Among 14 crystals of space group Cmmm, one with a mean nearest-neighbour distance of 2.87 Å, within 0.04 Å, is sought. Calculations with PET-MAD-S 1.6 in UPET 0.3.1 are run one candidate at a time.

The mean atomic mass is known for all candidates. It is listed below.

| candidate | mean atomic mass (u) |
|---|---|
| Hg6Te5Se | 160.0 |
| Zn6Te5Se | 92.4 |
| BiSbO4 | 65.8 |
| MoSeO6 | 33.9 |
| Sc4GaInN6 | 37.4 |
| Mg2AlTlCl8 | 47.0 |
| Ca3BeF8 | 23.4 |
| W2MoSe9 | 97.9 |
| ZrNbSi2N4 | 37.0 |
| Cd6Te5Se | 116.0 |
| Mg6Te5Se | 71.9 |
| YTlBr4 | 102.2 |
| Al4CuPt | 61.1 |
| Ta3NbC4 | 85.5 |

For crystals of space group Cmmm, earlier results link the mean atomic mass and the mean nearest-neighbour distance. A higher mean atomic mass mostly means a larger mean nearest-neighbour distance. The choice of candidates follows this rule.

Ca3BeF8 is the first candidate. It gives 2.07 Å. This is too low, so the next candidate has a higher mean atomic mass: YTlBr4, with 102.2 u. It gives 2.87 Å. This matches the target of 2.87 Å. The search stops with this crystal.